Using DFTB+ and non-SCC DFTB, we look for the strain along [111] under uniaxial stress at which the calculated maximum zone-centre phonon frequency without LO shift of SiO2 (Fd-3m) equals 1305.1 cm⁻¹, allowing a deviation of 2.0 cm⁻¹. Keep in mind that runs are available only at -2.4, -1.2, 0, +1.2 and +2.4 %, so the answer has to be one of these values.

Our first run is at 0 %, and it comes out at 1276.7 cm⁻¹.
The result falls short of the target. To find out which way to move, we need a second run, at -2.4 %, and this one gives 1304.2 cm⁻¹.
This result is within the tolerance, which completes the search.